Target: an in-plane stress of -1.214 GPa for InCuTe2 (I-42d), within 0.100 GPa, reached by adjusting the biaxial strain in the (001) plane. Method: PBEsol, in VASP 6.6.1. Within this protocol, a run can be made at each of -2, -1, +1 and +2 %, and at no setting outside this list.

Starting at +1 %, the result is 0.562 GPa.

The value so far is too high. Since more stretching needs more tensile stress, the next run moves to -2 %, which gives -1.268 GPa.

The result lies close enough to the target of -1.214 GPa, and the search stops after two runs.

Between the runs, an interpolation places the exact value of -1.214 GPa near -1.91 %.